Looking through crystals of space group I-4 for a given band gap

The question is which of 15 crystals of space group I-4 has a band gap of 2.316 eV, within 0.200 eV. I calculated the band gap for one candidate at a time, with HSE03 in VASP 6.6.1. The geometries come from an earlier relaxation with PBEsol. That is not the method behind the values here.

Each candidate's mean atomic mass is already available. I list them below.

```
candidate    mean atomic mass (u)
BeSO4                        17.5
Ga2CdS4                      54.3
SiGeO4                       27.5
GaInCu2Se4                   78.4
ZnIn2Se4                     87.3
ScNbGe2O8                    34.3
ZrSnS4                       56.4
SnSiO4                       35.1
Al2CuAgS4                    44.2
HfSnS4                       70.9
Al2CdS4                      42.1
ZnGaInSe4                    80.8
TiSnS4                       49.1
AlGaCdS4                     48.2
AlGaInBiSb4                 113.4
```

The choice was guided by earlier results for crystals of space group I-4. In those, a higher mean atomic mass mostly came with a smaller band gap. The search began with Al2CdS4. That gives 3.877 eV. The value is too high. Next came ZrSnS4, with a higher mean atomic mass of 56.4 u. That gives 2.202 eV. ZrSnS4 meets the target with 2.202 eV. That took two runs.